Using HSE06@PBE in GPAW 26.7.0, we searched among 10 sheets that contain niobium for one whose ionisation energy is 10.4 eV, allowing a deviation of 0.1 eV, and calculated the candidates one by one. The structures used here were relaxed beforehand with PBE+D3(BJ). The table below lists the band gap of the candidates, taken from calculations carried out earlier.

```
candidate	form	band gap (eV)
NbIBrO	single layer	1.640
NbSeSBr2	single layer	2.328
NaLiNb2Br12	single layer	2.868
NbS2Cl2	single layer	2.524
NbI2O	2 layers	1.608
Nb2O5	single layer	4.817
NbInP2Br2	single layer	0.843
NbAlBr2N2	single layer	2.425
NaNbCl6	single layer	3.932
Nb3Br8	2 layers	0.303
```

For sheets that contain niobium, previous results indicate that the ionisation energy tends to be higher where the band gap is larger, and the choice of the next candidate followed this trend.

A first calculation, for NbSeSBr2, yielded an ionisation energy of 5.6 eV. As that fell short of the target, Nb2O5 followed, a crystal with a larger band gap (4.817 eV), and it gave 10.4 eV. That matches the target of 10.4 eV, and the search was complete.